# Search among crystals that contain zirconium for a given elastic constant C33

Which of 10 crystals that contain zirconium has an elastic constant C33 of 225.38 GPa, within 20.00 GPa? Candidates are calculated one at a time with PBEsol in the unnamed code. Each candidate's formation energy, as obtained in earlier calculations, is given here.

\begin{tabular}{lrr}
\hline
candidate & structure & formation energy (eV/atom) \\
\hline
ZrNiGe & P6\_3mc & -0.85 \\
Zr2HfTaN4 & P-6m2 & -1.71 \\
ZrZn4Sb2As2 & P4/mmm & -0.11 \\
Cs4ZrGeCl12 & R-3m & -1.80 \\
ZrTiCo2As2 & P-4m2 & -0.90 \\
Zr2AlN & P6\_3/mmc & -1.21 \\
ZrHf2WN4 & P3m1 & -1.39 \\
ZrHf5 & P-6m2 & 0.00 \\
ZrTiPb2O6 & P4/mmm & -2.41 \\
ZrHf3N4 & I4/mmm & -1.89 \\
\hline
\end{tabular}

Among crystals that contain zirconium, earlier results show that a higher formation energy mostly goes with a lower elastic constant C33. This guides the choice of candidates.

The first candidate is Zr2HfTaN4, with an elastic constant C33 of 568.45 GPa. To lower the result, ZrZn4Sb2As2 is tried, with a higher formation energy of -0.11 eV/atom. It gives 155.78 GPa. Next, with a lower formation energy: ZrNiGe (-0.85 eV/atom), giving 233.03 GPa. This is the crystal being looked for. The search ends after three runs.